Finding the biaxial strain in its plane that gives PtSe2 (single layer) a set mean nearest-neighbour distance

Which biaxial strain in its plane gives PtSe2 (single layer) a mean nearest-neighbour distance of 2.537 Å, within 0.001 Å? Runs with PBEsol in SIESTA settle it. Only -0.75, 0, +0.75 and +1.5 % are available as settings for the runs.

The first run, at 0 %, gives 2.526 Å. The current result is too low. Because stretching a crystal usually moves its atoms apart, the step goes to +1.5 %. It gives 2.537 Å. The result is close enough to 2.537 Å, and the search ends here.